**BaSrTi2O6 (R3m) and its band gap: a scan of biaxial strain in the (0001) plane**

The band gap of BaSrTi2O6 (R3m) is calculated at several values of biaxial strain in the (0001) plane with PBE+U in SIESTA, until it reaches 2.613 eV to within 0.010 eV. All structures used here had previously been relaxed with PBEsol. Calculations are available only at -2, -1, 0, +1 and +2 %.

The first run, at −2 %, gives 2.380 eV. A value below the target from the first run, taken at an end of the range, leaves only one direction open. Next in that direction is 0 %, with a result of 2.513 eV. Continuing in the same direction, the next run at +1 % gives 2.556 eV. The last two runs, joined by a straight line, reach the target at approximately +2.3 %. The next run is therefore at +2 %, which gives 2.611 eV. The result is within the tolerance, and no further runs are needed.